Search over biaxial strain in the (001) plane for the wanted band gap of NaPN2 (I-42d)

We want the biaxial strain in the (001) plane at which the band gap of NaPN2 (I-42d) comes to 6.828 eV, give or take 0.005 eV, and we are finding it with PBE0@PBE in GPAW. All geometries come from an earlier relaxation with PBEsol. The available settings are -2.4, -1.6, -0.8 and 0 %, and nothing in between can be run.

First up is the run at 0 %, which gives 6.887 eV. A value that is too high from the very end of the range narrows things down to one side. Our next run therefore used -0.8 %, and it returned 6.866 eV.

Drawing a straight line through the last two results puts the target near -2.25 %. We ran the closest available setting, -2.4 %, and got 6.782 eV. Following a straight line through the last two runs, the target should be near -1.52 %. At -1.6 %, the nearest setting available, we get 6.830 eV. That result falls inside the tolerance, which completes the search.

The table below lists every run described above, in the order in which it was done.

```
strain (%)  band gap (eV)
0                   6.887
-0.8                6.866
-2.4                6.782
-1.6                6.830
```